### Screening crystals that contain lanthanum for a target formation energy

I have 10 crystals that contain lanthanum to choose from, and I want one with a formation energy of -1.99 eV/atom within 0.10 eV/atom. I compute the formation energy for one candidate at a time, with LDA in the unnamed plane-wave code.

I start from earlier calculations, which give the mean nearest-neighbour distance for every candidate:

| candidate | mean nearest-neighbour distance (Å) |
|---|---|
| LaNbSiGeO8 (I-4m2) | 1.773 |
| BaLaTi2O6 (Fm-3m) | 2.113 |
| LaAlSnPbO6 (F-43m) | 2.062 |
| LaFeAsS (P4/nmm) | 2.562 |
| LaBiSe2O (P4/nmm) | 2.576 |
| LaFeAsO (P4/nmm) | 2.305 |
| LaFeAsSe (P4/nmm) | 2.631 |
| LaYNb2O8 (C2) | 1.955 |
| La2Co3AuSi4 (P-4m2) | 2.498 |
| NaLaZr2O6 (Amm2) | 2.108 |

To choose the next candidate, I relied on earlier results for crystals that contain lanthanum: in these, a larger mean nearest-neighbour distance mostly comes with a higher formation energy. Starting with LaYNb2O8, I get -3.49 eV/atom for the formation energy. Since the result is too low, I moved to LaFeAsO, whose mean nearest-neighbour distance is larger at 2.305 Å. The result is -2.00 eV/atom. This crystal meets the target of -1.99 eV/atom, and I stopped the search here.